At which biaxial strain in the (001) plane does Si6GeC5 (Cm) attain a density of 3.59 g/cm³, within 0.01 g/cm³? PET-OMAD-S calculations in UPET 0.3.1 address this. The accessible settings are limited to -0.5, 0, +0.5 and +1 %.

At 0 %, the initial calculation yields 3.56 g/cm³. At this stage the result is too low. It is known that stretching a crystal usually lowers its density. The search therefore moves to -0.5 %, which yields 3.59 g/cm³. This lies within the tolerance of the target, so the search ends after two runs.